We want to find the biaxial strain in the (0001) plane at which the in-plane stress of Al2PN (R3m) comes to −2.870 GPa, to within 0.500 GPa, and use PET-OMat-S+D3(BJ) calculations in UPET for this purpose. It is worth keeping in mind that the runs are limited to a fixed set of settings, namely -2.4, -1.2, +1.2 and +2.4 %.

At +2.4 %, the starting point, the result is 4.456 GPa. Our current result is too high. We know from physics that more stretching needs more tensile stress. This points to +1.2 % as the next setting, and the calculation gives 2.388 GPa. A linear estimate based on the last two runs places the target at roughly −1.9 %. At −2.4 %, the closest setting we can use, the result is −5.704 GPa. From a straight line through the two latest points, the target should lie near −1.1 %. The closest setting available, −1.2 %, yields −2.680 GPa. This result is close enough to the target of −2.870 GPa, and the search stops after four runs.